This search looks among 9 crystals that contain barium for a maximum zone-centre phonon frequency without LO shift of 679.2 cm⁻¹, within 20.0 cm⁻¹, calculating one candidate at a time with MACE-MPA-0 in MACE 0.3.16.

Below, the known mean atomic mass is given for each candidate.

| candidate | structure | mean atomic mass (u) |
|---|---|---|
| Ba2TiRuO6 | Fm-3m | 52 |
| BaSrRu2O6 | Amm2 | 52 |
| BaCaMg2O4 | P4/mmm | 36 |
| Ba4BiPSe | I4mm | 124 |
| Ba2YNbO6 | P4/mmm | 55 |
| Ba4PbO5 | I4/m | 84 |
| BaSrLi8B4O12 | Cmmm | 20 |
| Ba3Ti2PbO9 | Cmmm | 57 |
| Ba3Tl2O6 | I4/mmm | 83 |

Guiding the choice here is a trend from earlier results for crystals that contain barium, in which a higher mean atomic mass mostly comes with a lower maximum zone-centre phonon frequency without LO shift.

Starting with Ba4PbO5, the maximum zone-centre phonon frequency without LO shift comes out as 275.9 cm⁻¹. Since the result is too low, Ba2TiRuO6 is chosen for its lower mean atomic mass (52 u). It gives 691.0 cm⁻¹. That value lies within the tolerance, and the search among crystals ends here after two runs.